Which of 11 crystals that contain titanium has a mean nearest-neighbour distance of 2.49 Å, within 0.02 Å? We calculate the mean nearest-neighbour distance with SevenNet-0+D3(BJ) in SevenNet 0.13.0, one candidate at a time.

We already have the mean atomic mass for each crystal, as follows.

<table>
<tr><th>candidate</th><th>mean atomic mass (u)</th></tr>
<tr><td>Ba2ZrTiO6 (P4/mmm)</td><td>51.0</td></tr>
<tr><td>Ti2SO (Imm2)</td><td>35.9</td></tr>
<tr><td>HfTi2SiO8 (C2/m)</td><td>35.9</td></tr>
<tr><td>TiSiN2O (Cc)</td><td>24.0</td></tr>
<tr><td>ZrHfTi2O8 (I-4)</td><td>41.1</td></tr>
<tr><td>TiSiCO6 (P2)</td><td>20.4</td></tr>
<tr><td>ZrTiO4 (C2/m)</td><td>33.8</td></tr>
<tr><td>TiZn2SnO6 (R3)</td><td>39.3</td></tr>
<tr><td>ZrTiS4 (P-3m1)</td><td>44.6</td></tr>
<tr><td>TiSiO4 (P-6m2)</td><td>23.3</td></tr>
<tr><td>Sr2TiSnO6 (C2/m)</td><td>43.8</td></tr>
</table>

Earlier results for crystals that contain titanium show that those with a higher mean atomic mass mostly have a larger mean nearest-neighbour distance, and we use this to guide the choice.

1. Starting with Ti2SO, we obtain 2.17 Å.
2. Because the last result is too low, the next choice is ZrTiS4, a crystal with a higher mean atomic mass (44.6 u). It gives 2.49 Å.

The result is within the tolerance, so this is the crystal we were looking for.